## The biaxial strain in the (001) plane at which HfTiO4 (I-4m2) reaches a target birefringence

The aim is to find the biaxial strain in the (001) plane at which the birefringence of HfTiO4 (I-4m2) reaches -0.1444, to within 0.0005. This is determined from calculations with PBE in VASP 6.6.1. Runs can be carried out at -0.75, 0, +0.75 and +1.5 %, and nowhere in between.

The first run, at 0 %, gives -0.1459. Too low, but with only one point the direction is unclear. A second run at +1.5 % gives -0.1388.

With the target between the values found at 0 % and +1.5 %, the next run is made at +0.75 %, giving -0.1434. No setting meets the tolerance. The target of -0.1444 lies between the results for the neighbouring settings 0 % and +0.75 %, but neither is close enough. The nearer is +0.75 %, with -0.1434, and a straight line between the two results reaches the target at about +0.45 %.

Below is the full set of runs, listed in the order performed.

```
strain (%)  birefringence, extraordinary less ordinary index
0                                                    -0.1459
1.5                                                  -0.1388
0.75                                                 -0.1434
```